Locating a target minimum direct gap within a set of crystals of three elements

We sought which of 13 crystals of three elements has a minimum direct gap of 3.462 eV, within 0.100 eV, calculating the minimum direct gap one candidate at a time with HSE06 in VASP 6.6.1. All calculations were carried out on structures that had been relaxed beforehand using r2SCAN.

The following table lists the mean atomic mass, already known, for each of the candidates.

```
candidate  structure  mean atomic mass (u)
ScInN2          R-3m                    47
LuSc3N4        P-43m                    46
Ga4GeO8         C2/m                    37
GaAuS2         I-42d                    83
Hg3SeS2           Cm                   124
ScGa5N6           R3                    40
Zn3BeS4        P-43m                    42
Mg2AsN3       Cmc2_1                    28
La2MgO4       I4/mmm                    52
GaAlAs2       Pmn2_1                    62
B2TeC          I-42d                    40
Li3VO4         I-42m                    17
Ga4SbAs3          Cm                    78
```

For crystals of three elements, earlier results indicate that the minimum direct gap is mostly smaller where the mean atomic mass is higher. We use this to guide the choice. Calculated first, Hg3SeS2 has a minimum direct gap of 0.165 eV. With the result below the target, we turned to Ga4SbAs3, whose mean atomic mass of 78 u is lower, and found 0.871 eV. Since the result falls short of the target, we moved to a lower mean atomic mass and calculated Ga4GeO8 (37 u), obtaining 4.196 eV. On a linear estimate, the target should be met at a mean atomic mass near 46 u. LuSc3N4, with a mean atomic mass of 46 u, is the nearest of the remaining crystals and gives 3.499 eV. As this value agrees with 3.462 eV within the tolerance, this is the crystal sought, and the search ends here.